We look for a crystal among 10 crystals of space group P4_2/mnm whose formation energy is -1.844 eV/atom, to within 0.090 eV/atom. Each candidate is calculated in turn with r2SCAN, using GPAW.

Earlier calculations provide the mean nearest-neighbour distance for every candidate, as summarised below.

```
candidate  mean nearest-neighbour distance (Å)
AlP                                       2.36
Ga3Ru                                     2.44
NiF2                                      2.00
Ta2CuO6                                   1.99
BiO2                                      2.22
Nb2MoO6                                   2.01
SnO2                                      2.05
In3Ru                                     2.67
CoF2                                      2.01
Ga3Fe                                     2.35
```

In earlier results for crystals of space group P4_2/mnm, crystals with a larger mean nearest-neighbour distance were mostly found to have a higher formation energy. This is taken into account when selecting the next candidate.

The search begins with Ga3Ru. Its calculated formation energy is -0.435 eV/atom. To bring the value down, we go to a smaller mean nearest-neighbour distance. The candidate SnO2, at 2.05 Å, gives -1.886 eV/atom. This crystal is the one sought, and the search ends with two runs in total.